## On the pressure required for a chosen shortest interatomic distance in CdSe (wurtzite)

The task is to determine the pressure that brings the shortest interatomic distance of CdSe (wurtzite) to 2.543 Å ± 0.009 Å, by calculations with PBE in the unnamed plane-wave code. Runs can be performed at -2, -1, 0, 0.3, 0.7, 1.5, 3, 5, 7.5 and 10 GPa and at no other settings.

Run one is made at 0 GPa and gives 2.682 Å. The value so far is too high. Since pressure usually brings the atoms closer together, the next setting is 0.7 GPa. It gives 2.669 Å. By a linear estimate from the two most recent runs, the target lies at about 7.48 GPa. At 7.5 GPa, the nearest available setting, the result is 2.573 Å. A straight line through the last two runs reaches the target at about 9.62 GPa. The nearest available setting is 10 GPa, which gives 2.547 Å. The target was 2.543 Å. This result is within the tolerance, so no further run is needed.